### Finding the biaxial strain in the (0001) plane that gave Zr2NbN3 (P-3m1) a set strain normal to the plane

Goal: a strain normal to the plane of −1.8 % (within 0.2 %) for Zr2NbN3 (P-3m1), to be reached by adjusting the biaxial strain in the (0001) plane. All runs used PET-MAD-S 1.6 in UPET. The runs were limited to -2, -1, +1 and +2 %. No other settings were possible.

The first run, at −1 %, gave 1.1 %. Result too high. Because a crystal that is stretched in a plane usually gets thinner across it, the search moved to +2 %, which returned −1.9 %. This result was close enough to the target of −1.8 %, within the tolerance, and the search was finished. Interpolated between runs: exactly −1.8 % at about +1.90 %.